A target ionisation energy among films that contain silver

Among 11 films that contain silver, we look for an ionisation energy of 5.695 eV, within 0.030 eV. Calculations with HSE06@PBE in GPAW 26.7.0 handle one candidate at a time. The geometries used here were relaxed in advance with PBEsol. Previous work has computed the band gap for each candidate. The table collects these values.

```
candidate         crystal structure                     film  band gap (eV)
Li3Ag2I5(001)                     –  15 Å, Ag at the surface            1.9
GaAgSeS(010)                     Cc                   12.3 Å            2.3
Ag2GeS3(100)                 Cmc2_1                   17.5 Å            1.9
GaAgTe2(110)                  I-42d                    6.7 Å            1.4
TaAgS3(001)                    Pnma                   12.3 Å            1.4
NaAgCl2(110)                 P4/mmm                    5.5 Å            3.3
LiZn2AgP2(110)                    –   8 Å, Ag at the surface            1.2
AlAgS2(11-20)                  P3m1                   15.7 Å            2.6
InAgGe2O6(11-20)                R-3                    7.8 Å            2.5
Li3Ag2Br5(001)                    –  14 Å, Ag at the surface            2.4
Na2AgH3S3(100)                    –  11 Å, Ag at the surface            2.9
```

The choice of candidates draws on a trend seen in films that contain silver. There, a larger band gap mostly goes with a higher ionisation energy. First up is InAgGe2O6(11-20), with a result of 7.683 eV. The result is too high. The next pick is LiZn2AgP2(110), with a smaller band gap of 1.2 eV. It returns 4.909 eV. The result is too low. The next pick is Li3Ag2I5(001), with a larger band gap of 1.9 eV. It returns 5.676 eV. This crystal matches 5.695 eV closely enough. The search is over.